Ca2GeSnF8 (P4mm): finding the pressure that gives the wanted density

We want the density of Ca2GeSnF8 (P4mm) to be 4.60 g/cm³, give or take 0.02 g/cm³. The setting we change is the pressure. Each run is an r2SCAN+rVV10 calculation in VASP. Pick from 0, 1, 2, 3 and 4 GPa. Those are the only settings we can run.

At 0 GPa, the first run gives 4.28 g/cm³. The last value was too low. Since pressure raises the density, the right move is toward 1 GPa. The result there is 4.39 g/cm³. Using a straight line through the last two runs, we expect the target near 2.9 GPa. The closest setting is 3 GPa, and it gives 4.55 g/cm³. From the last two runs, a linear estimate puts the target at about 3.6 GPa. We take 4 GPa, the closest available. It gives 4.61 g/cm³. This is close enough to the target of 4.60 g/cm³, and we stop after four runs.